Calculations with PBE in SIESTA determine at which share of La replaced by Lu the work function of LaTe3 (single layer) reaches 5.094 eV within 0.020 eV. The accessible settings are limited to 0, 25, 50, 75 and 100 %.

The calculation at 75 % comes first and gives 4.913 eV.

The value is too low. Since a single run gives no direction, a second run follows at 25 %, giving 5.101 eV. This is within tolerance of the target, and the search ends.